The aim is to find, among 13 crystals of three elements, one with a minimum direct gap of 2.4 eV, within a tolerance of 0.2 eV. The calculations use PBEsol in GPAW and are done one candidate at a time. The structures used here are not relaxed with the same method. They were relaxed earlier with r2SCAN.

For all candidates the mean atomic mass is already known. It is listed here.

```
candidate,structure,mean atomic mass (u)
Hf5SiN8,F-43m,74
PbZrO3,cubic perovskite,69
Pb2SbBr,P3m1,154
Hf3SiO8,Immm,58
LiBO2,P2_1/c,12
MgSiO3,C2/c,20
Li3ICl2,I4/mmm,36
GaIn3P4,Cm,67
Al2Ga3Sb5,C2,87
ZnSnP2,I-42d,62
Si3GeO8,Fmm2,24
LiInSe2,I4/mcm,70
ZnBeS2,R3m,35
```

For crystals of three elements, earlier results suggest that a higher mean atomic mass usually comes with a smaller minimum direct gap, and the search follows this.

For the first candidate, ZnBeS2, the minimum direct gap comes out as 3.1 eV. The result lies above the target, so the search moves to a higher mean atomic mass. Hf3SiO8, at 58 u, gives 2.5 eV. This crystal meets the target of 2.4 eV, and the search stops after two runs.